## Strain along [001] under uniaxial stress as a means to set the minimum direct gap of ZrTi3O8 (C222)

We determine, with LDA in CP2K, the strain along [001] under uniaxial stress at which ZrTi3O8 (C222) attains a minimum direct gap of 2.13 eV to within 0.01 eV. The underlying crystal structures were obtained by relaxation with PBEsol. The accessible settings are restricted to -3, -1.5, 0, +1.5 and +3 %.

The first run, at +1.5 %, gives 2.08 eV. A second point is needed, as the value is too low and its trend unknown. At 0 %, it is 2.13 eV. After two runs, the result at 0 %, 2.13 eV, matches the target.